A value of the pressure is looked for at which the lattice parameter b of ZrHf3 (Pmm2) lies within 0.0010 Å of 4.9951 Å. The calculations are done in Quantum ESPRESSO 7.5 with PBEsol. Runs are restricted to a fixed set of settings, namely 0, 0.5, 1 and 2 GPa.

The search is started at 0 GPa, where 5.0232 Å is obtained.

The result obtained so far is too high. This can be corrected by using the fact that pressure usually shortens the lattice parameters. On that basis 0.5 GPa is chosen, giving 5.0158 Å.

By a linear estimate through the last two points, about 1.90 GPa would be needed. The run is therefore made at 2 GPa, the nearest available setting, and gives 4.9958 Å.

This is within the tolerance, so the search is complete.